Calculations with PBEsol in Quantum ESPRESSO 7.5 are used to find at which biaxial strain in the (111) plane the band gap of BP (zinc blende) comes to 1.03 eV, within 0.02 eV. The available settings are -3.6, -2.4, -1.2 and 0 %. No other settings can be run.

The first run, at -3.6 %, gives 0.69 eV. The first run was at an end of the available range, and the result came out too low. This leaves settings on one side only. The next choice is -2.4 %, which gives 0.89 eV. A straight line through the last two runs reaches the target at about -1.6 %. The nearest available setting is -1.2 %. It gives 1.02 eV. The target is met within the tolerance, and the search is complete.